We next determine the biaxial strain in the (001) plane that gives NbN (I4_1md) a volume per atom of 10.76 Å³, within 0.04 Å³, through a series of PBEsol calculations in Quantum ESPRESSO. Runs are available at -2.4, -1.2, 0, +1.2 and +2.4 % and at no other settings.

Beginning at +1.2 %, we find 10.85 Å³. The value so far is too high. Since stretching a crystal usually gives it more volume, the next run moved to −1.2 %, which gave 10.46 Å³. The runs at −1.2 % and +1.2 % bracket the target. At 0 %, in between them, we obtain 10.65 Å³. Between 0 % and +1.2 %, two neighbouring settings, the result passes through 10.76 Å³, yet neither run is within the tolerance. We therefore report +1.2 % as the closest, at 10.85 Å³, and note that linear interpolation gives about +0.7 %.